# The longitudinal speed of sound of crystals that contain nickel: a screening for a target value

Out of 15 crystals that contain nickel, one is sought whose longitudinal speed of sound equals 4.3 km/s within 0.1 km/s. The longitudinal speed of sound is computed candidate by candidate with MACE-MPA-0 in MACE.

The table below lists the mean nearest-neighbour distance for each candidate. These values come from earlier calculations.

| candidate | mean nearest-neighbour distance (Å) |
|---|---|
| CoNiIr2Si4 (Pm) | 2.351 |
| Ti4Ni3RuSi4 (Pm) | 2.417 |
| CoNiCu2 (P4mm) | 2.486 |
| ZnCdFeNi (Pmm2) | 2.608 |
| CsYNi4As4 (C2/m) | 2.499 |
| Al7NiPt2Ru4 (P4mm) | 2.574 |
| In2Ni3Sb (P6/mmm) | 2.639 |
| FeNi4Cu2Pt (P4mm) | 2.522 |
| InNiSn (I4/mmm) | 2.737 |
| Co2Ni2Si3Ge (Pm) | 2.291 |
| Mn2NiSnO6 (R3) | 1.997 |
| Al2NiW (Heusler) | 2.597 |
| MnAl2Ni3 (I4/mmm) | 2.501 |
| Co2Ni3O5 (R-3m) | 2.128 |
| Al3NiIrRu (P4mm) | 2.549 |

Earlier results for crystals that contain nickel show that the mean nearest-neighbour distance and the longitudinal speed of sound mostly move in opposite directions. This trend guides the choice of candidates.

1. The search starts with Co2Ni2Si3Ge, which gives 6.5 km/s.
2. Since the result is too high, a candidate with a larger mean nearest-neighbour distance is chosen. In2Ni3Sb has a mean nearest-neighbour distance of 2.639 Å and gives 4.4 km/s.

With this result the sought crystal is found. The search is complete.